## Biaxial strain in the (010) plane as a control on the maximum zone-centre phonon frequency without LO shift of SiGeN2O (P2_1)

This search targets a maximum zone-centre phonon frequency without LO shift of 973.12 cm⁻¹, within 0.90 cm⁻¹, for SiGeN2O (P2_1). The variable is the biaxial strain in the (010) plane, and PBEsol calculations in Quantum ESPRESSO supply each value. Only the settings -1.5, -0.75, 0, +0.75 and +1.5 % enter the calculations, so the answer must come from among them.

Starting at +0.75 %, we find 980.70 cm⁻¹. The value lies above the target. One run alone does not reveal the direction, so we try 0 % next and obtain 985.08 cm⁻¹.

A straight line through the last two runs reaches the target at about +2.05 %. The nearest available setting is +1.5 %, and it gives 972.88 cm⁻¹. This is within the tolerance of the target value, so the search ends.